There are 11 crystals of three elements to choose from, and the aim is a density of 11.021 g/cm³, within 0.300 g/cm³. Each candidate's density is computed separately at the PBEsol level in the unnamed plane-wave code. The candidates, together with their mean atomic mass, already known, are set out below.

| candidate | mean atomic mass (u) |
|---|---|
| HfTiN2 (R-3m) | 63.6 |
| NbGeSb (P4/nmm) | 95.8 |
| PdRuSi2 (P4/mmm) | 65.9 |
| In5Sb2P3 (Imm2) | 91.1 |
| Fe2CoPt5 (I4/mmm) | 143.3 |
| ScTaO4 (P2_1) | 48.3 |
| Sn2SeS (R-3m) | 87.1 |
| Zn6SeS5 (P-4m2) | 52.6 |
| MgGeN2 (P3m1) | 31.2 |
| Si3GeO8 (Immm) | 23.7 |
| Mg6GaSb (Pmm2) | 42.2 |

Earlier results for crystals of three elements show that those with a higher mean atomic mass mostly have a higher density, and this guides the choice of candidate.

We begin with MgGeN2, which gives 4.330 g/cm³.

Being too low, the result points towards a higher mean atomic mass. The choice falls on NbGeSb (95.8 u), which gives 8.516 g/cm³.

Of the candidates not yet calculated, Fe2CoPt5, with a mean atomic mass of 143.3 u, lies nearest to the linear estimate of 134.5 u. It gives 17.214 g/cm³.

The results so far, read alongside the rule that has steered the search, suggest that the desired crystal should have a mean atomic mass between 95.8 u and 143.3 u. No untried candidate lies in this interval, so the search ends here after three runs, the closest result having been 8.516 g/cm³, for NbGeSb.